### Choosing among crystals of space group P4/mmm that contain nitrogen by elastic constant C44

This example searches among 14 crystals of space group P4/mmm that contain nitrogen. The goal is an elastic constant C44 of 148.28 GPa, within 6.00 GPa. Each run calculates one candidate with PBEsol in the unnamed code.

The table lists the formation energy for each candidate. These values come from earlier calculations.

```
candidate    formation energy (eV/atom)
Li5HfAs2N                        −0.782
Li5TiAs2N                        −0.748
ZrHf2TiC2N2                      −1.452
ZrHf2NbN4                        −1.711
Hg3BN3                            0.694
TiTaCN                           −1.191
Zr2HfTiN4                        −1.874
ScTiN2                           −1.976
Li5ZrAs2N                        −0.781
Sc3GaN4                          −1.549
GaInN2                            0.122
Sc2AlN3                          −1.711
HfTi2NbN4                        −1.705
ZrTi2NbN4                        −1.692
```

Earlier results for crystals of space group P4/mmm that contain nitrogen show that those with a higher formation energy mostly have a lower elastic constant C44. We use this to choose the next candidate. For ZrHf2TiC2N2, the first candidate, we get 177.82 GPa. Too high. We move to a higher formation energy and choose TiTaCN (−1.191 eV/atom). This gives 172.16 GPa. By a linear estimate, the target needs a formation energy of about −0.090 eV/atom. The nearest crystal left is GaInN2, with 0.122 eV/atom. Its value is 147.05 GPa. This crystal meets the target of 148.28 GPa. We stop after three runs.